I am searching for the biaxial strain in the (001) plane that brings the band gap of Sr2HfTiO6 (P4/mmm) to 2.38 eV, within 0.01 eV. Each run is a PBEsol calculation in Quantum ESPRESSO. The settings open to me are -1.5, 0, +1.5 and +3 %, and nothing else.

First setting tried: 0 %. Result: 2.47 eV. The value is above the target. To find out which way to move, I ran +3 %, which gives 2.28 eV. The linear estimate from the last two runs is about +1.4 %. I used +1.5 %, the closest setting, and got 2.38 eV. This is within tolerance, so the search ends after three runs.